Which of 14 crystals that contain aluminium has a density of states near the Fermi level of 0.55 states/eV per atom, within 0.03 states/eV per atom? The density of states near the Fermi level is calculated with PBE in VASP, one candidate at a time. Below are the candidates with their mean nearest-neighbour distance, taken from earlier calculations.

```
candidate              mean nearest-neighbour distance (Å)
AlSn (C2/m)                                          2.820
Al2Pt (antifluorite)                                 2.574
LiMgAl (half-Heusler)                                2.726
Al2Ir (P4/mmm)                                       2.565
Nb3AlN4 (P-6m2)                                      2.189
AlGaSbN (Cm)                                         2.124
Y2AlBN4 (Pmm2)                                       1.848
AlNi2Se2 (I4/mmm)                                    2.533
TiAlN2 (R3m)                                         1.935
Ti2AlGa (Pmmm)                                       2.801
AlMoN2 (P-3m1)                                       2.069
AlNi2As (Pmc2_1)                                     2.365
Zr4AlCdC2 (P-6m2)                                    2.507
Al3Co2Rh (P4/mmm)                                    2.500
```

The choice is guided by earlier results. For crystals that contain aluminium, a larger mean nearest-neighbour distance mostly means a higher density of states near the Fermi level. First comes AlMoN2. The calculated density of states near the Fermi level is 0.29 states/eV per atom. Since the result is too low, the next choice is AlNi2As, with a larger mean nearest-neighbour distance of 2.365 Å. The calculation gives 0.38 states/eV per atom. Below target. We move to a larger mean nearest-neighbour distance and calculate Al2Ir, at 2.565 Å. This gives 0.32 states/eV per atom. The result for Al2Ir moved away from the target, against the rule of thumb. So the mean nearest-neighbour distance is not all that counts. The search continues. Since the result is too low, the next choice is AlSn, with a larger mean nearest-neighbour distance of 2.820 Å. The calculation gives 0.54 states/eV per atom. The result matches the target within the tolerance. The search ends with this crystal after four runs.